Finding the biaxial strain in the (010) plane at which Zr3HfO8 (Amm2) reaches a chosen density

Using UPET 0.3.1 and PET-OMat-S, we search for the biaxial strain in the (010) plane at which Zr3HfO8 (Amm2) reaches a density of 6.86 g/cm³ within 0.02 g/cm³. Calculations are available only at the following settings: -1.5, 0, +1.5 and +3 %.

At 0 %, the first result is 6.99 g/cm³. So far the result is too high. We know that stretching a crystal usually lowers its density. Following that, the next run uses +3 % and yields 6.74 g/cm³. From a linear estimate based on the last two results, the target lies near +1.6 %. At +1.5 %, the closest setting, the result is 6.87 g/cm³. We have reached the target of 6.86 g/cm³ within the tolerance, so we stop.